We wish to determine the biaxial strain in the (100) plane that brings the strain normal to the plane of GaIn2Bi3 (C222) to 0.72 %, to within 0.10 %. The calculations are made in Quantum ESPRESSO with PBEsol. It should be kept in mind that runs are possible at -1.6, -0.8, +0.8 and +1.6 % and at no other settings.

Our starting point is +1.6 %, which gives -1.19 %. Our result is too low, and we use what is known to decide the next step. As a crystal that is stretched in a plane usually gets thinner across it, the appropriate setting is +0.8 %. With it we obtain -0.59 %.

If we draw a straight line through the last two runs, it meets the target at roughly -0.95 %. We therefore take the nearest available setting, -0.8 %, and obtain 0.76 %. With this result the target is met within the tolerance. In total the search required three runs.

For reference, every run from the preceding steps is collected in the following table, in the order of execution.

| strain (%) | normal strain (%) |
|---|---|
| 1.6 | -1.19 |
| 0.8 | -0.59 |
| -0.8 | 0.76 |